# Matching a wanted maximum zone-centre phonon frequency without LO shift among crystals of space group Imm2 that contain phosphorus

Using PET-MAD-S 1.6 in UPET, I searched 10 crystals of space group Imm2 that contain phosphorus for a maximum zone-centre phonon frequency without LO shift of 359.77 cm⁻¹, within 20.00 cm⁻¹, one calculation at a time. Each candidate's mean atomic mass was available before the search:

| candidate | mean atomic mass (u) |
|---|---|
| B5SbP4 | 30.0 |
| Ga2BP3 | 40.5 |
| Hf3Si3P8 | 62.0 |
| B3As2P | 35.5 |
| TaNbAsP | 94.9 |
| NbVP2 | 51.4 |
| Ta2AsP | 116.9 |
| Al3B2As3P2 | 38.9 |
| AlB2PN2 | 17.9 |
| Al6BAs6P | 46.7 |

To pick the next candidate, I leaned on a pattern seen in earlier results for crystals of space group Imm2 that contain phosphorus: where the mean atomic mass is higher, the maximum zone-centre phonon frequency without LO shift is mostly lower. The search opens with Ga2BP3, whose maximum zone-centre phonon frequency without LO shift turns out to be 672.69 cm⁻¹. That is too high, so next comes a crystal with a higher mean atomic mass: TaNbAsP, with 94.9 u. It gives 356.02 cm⁻¹. This is the crystal I was looking for, and the search ends after two runs.